### Finding the biaxial strain in the (001) plane that gives SrNi2As2 (I4/mmm) a chosen strain normal to the plane

At which biaxial strain in the (001) plane does the strain normal to the plane of SrNi2As2 (I4/mmm) come to 4.251 %, within 0.400 %? I used PBE calculations in VASP to find out. The answer has to come from runs at -2.4, -1.2, +1.2 and +2.4 %, as I cannot run at any other setting.

A first calculation at +1.2 % gives -2.756 %. The current value is too low. From physics, a crystal that is stretched in a plane usually gets thinner across it. The next setting is therefore -2.4 %, and there the value is 4.498 %. The result meets the target of 4.251 % within the tolerance, so the search ends after two runs. From an interpolation between the runs, I estimate that exactly 4.251 % is reached near -2.28 %.